The question is which of 13 crystals of space group Pmm2 has a formation energy of -2.416 eV/atom, within 0.080 eV/atom. The formation energy is calculated for one candidate at a time with r2SCAN in VASP 6.6.1.

The mean nearest-neighbour distance of each candidate is known from earlier calculations and is listed in the following table.

```
candidate     mean nearest-neighbour distance (Å)
CuPtW2                                       2.68
TaFePb2O6                                    2.02
Al3Ga3Sb4As2                                 2.58
InCuSeS                                      2.39
Ni6MoSn                                      2.50
ZrTiGe2O6                                    1.95
HfNb7C2N6                                    2.21
Zn2Cd2Te2SeS                                 2.53
TiWSi2                                       2.60
CoPdSbAs                                     2.49
TiAl3                                        2.78
AlIn5As4P2                                   2.54
ZnHgTeS                                      2.51
```

For crystals of space group Pmm2, previous calculations indicate that the formation energy is mostly higher where the mean nearest-neighbour distance is larger. The candidates are selected on this basis. The first candidate is CoPdSbAs, whose formation energy comes out as -0.201 eV/atom. This is too high, so a crystal with a smaller mean nearest-neighbour distance is taken next: ZrTiGe2O6, with a mean nearest-neighbour distance of 1.95 Å. It gives -2.389 eV/atom. With this result the search among the crystals is complete, after two runs.